Finding the strain along [110] under uniaxial stress that gives AlInAs2 (P-4m2) the wanted volume per atom

Calculations with GPAW at the PBEsol+D3 level are employed to determine the strain along [110] under uniaxial stress at which the volume per atom of AlInAs2 (P-4m2) equals 24.84 Å³ within 0.01 Å³. Calculations are available only at -0.8, 0, +0.8 and +1.6 %, so the answer has to be drawn from these settings.

The first run, at 0 %, gives 24.89 Å³. The result so far was too high, and since stretching a crystal usually gives it more volume, the next run used -0.8 %, which gave 24.84 Å³. This lies within the tolerance, and the search ended there.